Using PBEsol in Elk, we look for the pressure at which the Fermi velocity of AgIrW2 (Pmm2) comes to 3.87 ×10⁵ m/s, with a tolerance of 0.01 ×10⁵ m/s. For the geometry, we rely on a prior relaxation with PBE. We can only run the calculations at 0, 3, 6 and 12 GPa.

We start at 6 GPa and obtain 3.91 ×10⁵ m/s. Because the result is too high and one run gives no direction, we add a run at 12 GPa, which yields 3.99 ×10⁵ m/s. The last two runs suggest, by a straight line, that the target lies at about 3.0 GPa. We therefore run at 3 GPa, the closest available choice, and get 3.87 ×10⁵ m/s. The search stops here, with three runs in total, because this value matches 3.87 ×10⁵ m/s closely enough.

Here are all the runs described above, listed from first to last:

```
pressure (GPa)  mean Fermi velocity (×10⁵ m/s)
6                                         3.91
12                                        3.99
3                                         3.87
```